The aim was to find which of 14 crystals that contain sulfur had a density of 4.79 g/cm³, within 0.20 g/cm³. The density was calculated for one candidate at a time with rVV10 in the unnamed code.

The mean atomic mass of every candidate was already known and is listed below.

| candidate | mean atomic mass (u) |
|---|---|
| WMo3S8 (Imm2) | 60.7 |
| TaNbS4 (P-3m1) | 67.0 |
| Ti2NbSe2S4 (P3m1) | 52.8 |
| Nb2WTe2Se2S2 (P3m1) | 94.1 |
| WSnSe2S2 (P-6m2) | 87.4 |
| TiSnSeS3 (P3m1) | 57.0 |
| ReMoSe3S (P3m1) | 91.9 |
| H2C7S6 (P-1) | 18.6 |
| Cu2C2SN2O (Pm) | 28.4 |
| Ta2W2Te5S3 (P3m1) | 122.0 |
| BiS2 (C2/m) | 91.0 |
| CrCu2S4 (P-42m) | 43.9 |
| Ti3WTeSe5S2 (P3m1) | 76.2 |
| MoSnS4 (P-6m2) | 57.1 |

Among crystals that contain sulfur, a higher mean atomic mass mostly went with a higher density in earlier results, and the search made use of this.

TiSnSeS3 was taken as the first candidate. Its density was 4.17 g/cm³.

To raise the value, a higher mean atomic mass was needed. TaNbS4, with a mean atomic mass of 67.0 u, came next and gave 5.62 g/cm³.

A linear estimate from the last two results placed the target near a mean atomic mass of 61.3 u. The closest remaining candidate was WMo3S8, at 60.7 u, which gave 5.43 g/cm³.

The value exceeded the target, so the search moved to a lower mean atomic mass, taking MoSnS4 (57.1 u). It gave 4.58 g/cm³.

The search ended without a match. Based on the results obtained and the rule that guided the search, the wanted crystal was expected to have a mean atomic mass between 57.1 u and 60.7 u, but none of the untried candidates fell in that range. The closest result was that of MoSnS4, at 4.58 g/cm³.